Among 8 crystals that contain tin, we look for a band gap of 1.6 eV, allowing 0.1 eV. Candidates are calculated one after another with PW91 in GPAW 26.7.0. Before the calculations, the structures were relaxed using PBE.

We list the known mean atomic mass for each candidate here.

| candidate | structure | mean atomic mass (u) |
|---|---|---|
| Cu3Ag3Sn2 | Pm | 94 |
| TiSnO3 | R-3 | 43 |
| BaAg2SnSe4 | I222 | 98 |
| CaSn2PbO6 | Amm2 | 58 |
| HfSi2SnO8 | P-1 | 40 |
| TiSnPb2O6 | Amm2 | 68 |
| Ca2CdSnS4 | P4/mmm | 55 |
| In2Ag2Au3Sn2 | Imm2 | 142 |

In earlier results for crystals that contain tin, candidates with a higher mean atomic mass were mostly those with a smaller band gap. This informs which one we try next. Starting with Ca2CdSnS4, we obtain a band gap of 0.0 eV. The value is too low, and HfSi2SnO8, having a lower mean atomic mass of 40 u, is therefore examined. It gives 2.6 eV. A straight line through the last two results puts the target at a mean atomic mass of about 46 u. The closest remaining candidate is TiSnO3 (43 u), which gives 1.6 eV. This is the crystal we were after, which completes the search.